The aim was to find which of 12 crystals that contain aluminium has a formation energy of -2.16 eV/atom, within 0.08 eV/atom. Candidates were calculated one after another using PBEsol in VASP 6.6.1.

Earlier calculations provide the volume per atom for every candidate. These values are given in the following table.

```
candidate       structure  volume per atom (Å³)
AlGa2As3               Pm                 22.79
Al2CuAgO4           P-6m2                 10.44
AlAgW2O8             P2/c                 11.39
Al2Cu3Ag3            R-3m                 14.16
GaAlN2             Pna2_1                 10.91
Al5GaP4N2              Cm                 16.58
Al4InAs4N             R3m                 21.20
AlI             NiAs type                 31.84
AlInSi       half-Heusler                 21.57
AlNiCuRh             P4mm                 12.19
AlIn4AsP4              Cm                 24.81
Y2ScAlGa4N8          C2/m                 10.90
```

In earlier results for crystals that contain aluminium, crystals whose volume per atom is larger mostly have a higher formation energy. We rely on this trend when selecting candidates. AlIn4AsP4 was calculated first and gave a formation energy of -0.26 eV/atom. The value was too high. The next candidate, Y2ScAlGa4N8, has a smaller volume per atom of 10.90 Å³, and it gave -0.88 eV/atom. Since the value was above the target, we chose a crystal with a smaller volume per atom. The choice was Al2CuAgO4, at 10.44 Å³, which gave -2.11 eV/atom. It is therefore the crystal that was looked for. The search required three runs.